### Candidates among crystals that contain tin for a specified mean nearest-neighbour distance

I search 11 crystals that contain tin for a mean nearest-neighbour distance of 2.9208 Å ± 0.0400 Å, calculating one candidate after another with PET-OMAD-S in UPET 0.3.1. The table shows the mean atomic mass, which is known for all candidates.

| candidate | structure | mean atomic mass (u) |
|---|---|---|
| BaGaSnH | P3m1 | 82 |
| CuAg3Sn2 | Immm | 104 |
| InCuAu2Sn | P3m1 | 138 |
| CaTl2Sn | P4/mmm | 142 |
| ZrTiSnPbO6 | Imm2 | 56 |
| Nb3SnPb2O9 | P-3m1 | 64 |
| In3Cu3Sn2 | P4mm | 97 |
| MgZnSn2O6 | R3 | 42 |
| AgSn | P3m1 | 113 |
| Sn5Te4Se | I4/mmm | 118 |
| SiGe4Sn | C2 | 73 |

Earlier results for crystals that contain tin show that those with a higher mean atomic mass mostly have a larger mean nearest-neighbour distance. I use this to guide the choice.

Starting with Sn5Te4Se, I obtain 3.0688 Å.

That is too high, so I turn to a crystal with a lower mean atomic mass: AgSn, at 113 u. It gives 2.8983 Å.

It matches the target of 2.9208 Å, and I stop after two runs.